To find out at which strain along [110] under uniaxial stress the volume per atom of GaInCu2S4 (I-4) equals 19.370 Å³ to within 0.010 Å³, a series of PBEsol calculations was run in the unnamed plane-wave code. Only the settings -1.5, -0.75, 0, +0.75 and +1.5 % were available for the runs.

Starting at +0.75 %, the calculation returns 19.532 Å³. Physics gives a clear hint here: stretching a crystal usually gives it more volume. With the value too high, the next setting to try was -0.75 %, and it produced 19.426 Å³. A straight line through the last two runs reaches the target at about -1.54 %, so the next run was made at the nearest available setting, -1.5 %, which gives 19.370 Å³. That is within the tolerance, so this run concluded the search.